The goal here is to find the biaxial strain in the (001) plane at which Hf2SiGeO8 (P-4m2) has a maximum zone-centre phonon frequency without LO shift of 838.5 cm⁻¹, within 0.5 cm⁻¹. We answer this with PBEsol, using VASP. Calculations are available at 0, +0.5, +1 and +1.5 % and at no other settings.

As a starting point, we take 0 %. The result is 828.3 cm⁻¹. The first run was made at an extreme setting, and the result was below the target. This leaves settings on one side only. We therefore try +0.5 % next and obtain 831.5 cm⁻¹. A straight line through the last two runs reaches the target at about +1.59 %. The nearest available setting is +1.5 %, which gives 838.2 cm⁻¹. That is close enough to 838.5 cm⁻¹, and no further runs are needed.